**Finding a crystal with a given electronic permittivity among crystals of two elements**

There are 13 crystals of two elements to choose from. The aim is an electronic permittivity of 5.030, within 0.100. Candidates are calculated one after the other with PBE in VASP.

Each candidate's minimum direct gap is available from earlier calculations. These values appear in the table that follows.

```
candidate             minimum direct gap (eV)
BeO (wurtzite)                           7.43
Cs2Te (antifluorite)                     2.22
TiO2 (Fd-3m)                             3.23
SrC2 (I4/mmm)                            2.47
BeF2 (fluorite)                          7.30
ZrO2 (P2_1/c)                            3.68
CsH (CsCl type)                          2.74
NaF (rock salt)                          6.09
Ta2O5 (Pbam)                             2.95
GaP (zinc blende)                        1.59
SiS2 (I-42d)                             3.32
CaO (rock salt)                          4.02
CaCl2 (Pnnm)                             5.36
```

Earlier results for crystals of two elements show a pattern. Those with a larger minimum direct gap mostly have a lower electronic permittivity. This guides the choice of candidates.

1. A first calculation, for BeO, gives an electronic permittivity of 3.095.
2. The result lies below the target. We therefore turn to a crystal with a smaller minimum direct gap: NaF, at 6.09 eV. Its value is 1.852.
3. Contrary to the guide, NaF took us further from the target. Evidently the minimum direct gap does not decide everything. We go on. We are below the target and therefore move to a smaller minimum direct gap. For SiS2, at 3.32 eV, we find 5.072.

This crystal meets the requirement, and the search ends.